I want to know at which biaxial strain in the (010) plane the in-plane stress of SiGe (Cm) reaches −2.620 GPa, within 0.200 GPa. I answer this with GFN1-xTB calculations in tblite 0.8.0. The available runs cover -1.6, -0.8, +0.8 and +1.6 % and nothing in between.

I start at +1.6 % and get 2.313 GPa. At this point the value was too high, and it is known that more stretching needs more tensile stress. Following that, I tried +0.8 %, which gave 1.185 GPa. A linear estimate gives about −1.90 %. The nearest available setting is −1.6 %, and there the value is −2.484 GPa. That meets the target: at −1.6 % the value is −2.484 GPa, reached after three runs.